To find the thickness of a film with (110) faces that brings the density of states near the Fermi level of Co (fcc) to 1.222 states/eV per atom, within a tolerance of 0.002 states/eV per atom, a sequence of PBE calculations was run with the unnamed plane-wave code. Only the settings 3.7, 5, 6.2 and 7.5 Å are accessible to the calculations, which restricts the comparison to these points.

The first run, at 6.2 Å, gives 1.216 states/eV per atom.
The first value undershoots, and to learn which way to proceed a run at 5 Å is added, which gives 1.221 states/eV per atom.
Since 1.221 states/eV per atom, obtained at 5 Å, meets the target of 1.222 states/eV per atom, the search concludes after two runs.